For ZnSiN2 (Pna2_1), the biaxial strain in the (010) plane was sought at which the volume per atom equalled 10.704 Å³ to within 0.030 Å³. The volume per atom was calculated with PBE using VASP 6.6.1. Only the settings -2, -1, 0, +1 and +2 % were accessible to the calculations.

The first run, at 0 %, gave 10.569 Å³. The current value was too low, and because stretching a crystal usually gives it more volume, the search turned to the side this implied. At +2 % the result was 10.858 Å³. Drawing a straight line through the two most recent results gave an estimate of about +0.9 %. At +1 %, the nearest setting available, the value was 10.711 Å³. This value satisfied the tolerance set for the target, and the search finished after three runs in total.